This section searches 13 crystals that contain aluminium for a volume per atom of 14.9 Å³ within 0.6 Å³. Each candidate is calculated in turn with HSE06 in the unnamed code.

The mean atomic mass of each candidate is already known and appears in the following table.

```
candidate,structure,mean atomic mass (u)
Al3Rh,P6_3/mmc,46
TiAl5Ir,P4/mmm,54
AlGa3Bi3N,Pmm2,110
BaAl2O4,P6_322,36
TiNbAl4,Amm2,41
AlGaIn2Sb4,R3m,102
ZrHfTiAlN,Amm2,72
Sc2AlSi2,Immm,35
Zr3Al3PdRh2,P-62m,74
GaAlN2,Cmmm,31
GaAlSb2,I-42d,85
Zr2HfAlN,Cmcm,80
AlIn5As3P3,P3m1,77
```

For crystals that contain aluminium, earlier results link a higher mean atomic mass to a mostly larger volume per atom, and the search relies on this link.

We calculate AlGaIn2Sb4 first and obtain 32.0 Å³. This is too high, so we turn to a crystal with a lower mean atomic mass: GaAlN2, with 31 u, which gives 11.3 Å³. The last two results, joined by a straight line, point to a mean atomic mass of about 43 u. Among the candidates left, TiNbAl4 with 41 u is nearest, and its result is 15.8 Å³. Drawing a straight line through the two latest results, we expect the target at a mean atomic mass of about 39 u. We take BaAl2O4, at 36 u the closest left, and obtain 14.9 Å³. The value lies within the tolerance, so this is the crystal in question and no further candidates need checking.